### Search for the biaxial strain in the (001) plane that sets the band gap of BAs (zinc blende)

For BAs (zinc blende), the biaxial strain in the (001) plane is sought at which the band gap equals 0.63 eV to within 0.02 eV. Each run uses PBEsol in ABINIT. Calculations are available only at 0, +0.75, +1.5 and +2.25 %.

The search begins at 0 %, with a result of 1.08 eV. Settings on only one side remain after the first run, at an extreme setting, returned a value that is too high. Running +0.75 % next gives 0.92 eV.

Drawing a straight line through the last two results gives about +2.11 % for the target. We use +2.25 %, the nearest available setting, and obtain 0.62 eV. This run is within the tolerance, and the search concludes after three runs.